To find which of 12 crystals that contain lanthanum reaches a formation energy of -3.082 eV/atom, to within 0.100 eV/atom, the candidates go through PBE calculations in VASP one at a time.

The table shows the mean nearest-neighbour distance for every candidate, taken from earlier calculations.

| candidate | structure | mean nearest-neighbour distance (Å) |
|---|---|---|
| LaScCrGa6 | F-43m | 2.6346 |
| La2CdCu2 | Cmmm | 2.8624 |
| LaMg2TaO6 | R-3 | 2.0608 |
| SrLaCu10 | P6/mmm | 2.6222 |
| LaAlO3 | P6_3/mmc | 1.9798 |
| La2TiRuO6 | R-3 | 2.0722 |
| KLaAl8 | C2/m | 2.7862 |
| LaRe2SiC | Cmcm | 2.2476 |
| La6SnPb | P4/mmm | 3.5672 |
| LaCrFeO4 | R3m | 2.0273 |
| La2BeSnO6 | R-3 | 2.0325 |
| NaLaHf2S6 | Amm2 | 2.5522 |

The search is guided by earlier results for crystals that contain lanthanum, in which a larger mean nearest-neighbour distance usually came with a higher formation energy. We begin with LaCrFeO4. Its formation energy comes out as -2.066 eV/atom. The value is above the target, so the next choice is LaAlO3, with a smaller mean nearest-neighbour distance of 1.9798 Å, and it gives -3.098 eV/atom. That is close enough to the target to end the search, after two runs, with this crystal.